### Search over pressure for a specified band gap of KHf2BiO6 (Pmm2)

At what pressure does KHf2BiO6 (Pmm2) have a band gap of 3.504 eV, within 0.006 eV? This is determined by calculation, using PBEsol in ABINIT. Only the settings 0, 2.5, 5, 7.5 and 10 GPa are available for calculation.

A first calculation at 0 GPa yields 3.357 eV. Starting from an extreme setting produced a value that is too low, so every remaining candidate lies on the opposite side. Running 5 GPa next yields 3.470 eV.

A straight line through the last two runs suggests 6.5 GPa. The nearest setting that can be used is 7.5 GPa, giving 3.488 eV. On a linear estimate the target lies at roughly 9.7 GPa, so the next run was at 10 GPa. It gives 3.504 eV. The value falls within tolerance, which concludes the search after four runs.